A search of crystals that contain vanadium for a given shear modulus

Which of 8 crystals that contain vanadium has a shear modulus of 151.05 GPa, within 5.00 GPa? To find out, the shear modulus was calculated for one candidate after another with PET-OMat-S in UPET.

The following table shows the formation energy of each candidate, which was obtained in earlier calculations.

| candidate | formation energy (eV/atom) |
|---|---|
| V2SnPbH2 (Pmm2) | 0.14 |
| ZrTiVSi6 (P2) | -0.46 |
| VCr2WN2 (P4mm) | -0.47 |
| Ta2VP3 (P-6) | -0.28 |
| Ti2TaVSi4Ge4 (C222) | -0.39 |
| VN (rock salt) | -1.04 |
| NaVCuN2 (P-4m2) | -0.29 |
| V4WCN4 (P3m1) | -0.89 |

The choice of candidates was guided by earlier results for crystals that contain vanadium, in which a higher formation energy is mostly accompanied by a lower shear modulus. The search started with Ta2VP3, giving a shear modulus of 35.19 GPa. The value is below the target, so the next candidate has a lower formation energy. This is V4WCN4 (-0.89 eV/atom), which gives 219.40 GPa. As this is too high, a crystal with a higher formation energy was needed, and VCr2WN2, at -0.47 eV/atom, gives 155.30 GPa. This meets the target: VCr2WN2 gives 155.30 GPa, after three runs altogether.